# Search for the strain along [001] under uniaxial stress that sets the volume per atom of Fe3CoNiPd (Cm)

At what strain along [001] under uniaxial stress does the volume per atom of Fe3CoNiPd (Cm) reach 12.260 Å³, within 0.006 Å³? Calculations with SevenNet-l3i5 in SevenNet 0.13.0 are used to answer this. The available settings are limited to -1.2, 0, +1.2 and +2.4 %.

We start at +1.2 %, which gives 12.299 Å³. So far the value is too high. The next setting, -1.2 %, is chosen on the side indicated by the fact that stretching a crystal usually gives it more volume, and it gives 12.213 Å³.

A linear estimate from the last two runs places the target near +0.1 %. The closest setting that can be run is 0 %, and it gives 12.258 Å³. At 0 % the value is 12.258 Å³, which meets the target of 12.260 Å³. The search took three runs.

The complete sequence of runs described above is given in the following table.

```
strain (%)  volume per atom (Å³)
1.2                       12.299
-1.2                      12.213
0                         12.258
```